For K2Na2I2O (I4/mmm), the pressure is sought at which the band gap equals 1.55 eV to within 0.01 eV. The calculations employ PBEsol and were run in GPAW. It should be noted that results can be obtained only at 0, 1, 2 and 4 GPa.

The initial run was made at 0 GPa and produced 1.44 eV. The starting setting was the most extreme one available. Its value fell short of the target. Settings on the far side do not exist, so the search moved the other way. With 1 GPa, the value is 1.47 eV. On a straight-line estimate through the last two results, the target lies at about 3.7 GPa. The next run was therefore made at 4 GPa, the nearest possible setting, and gave 1.56 eV. The tolerance is met, and the search is accordingly closed.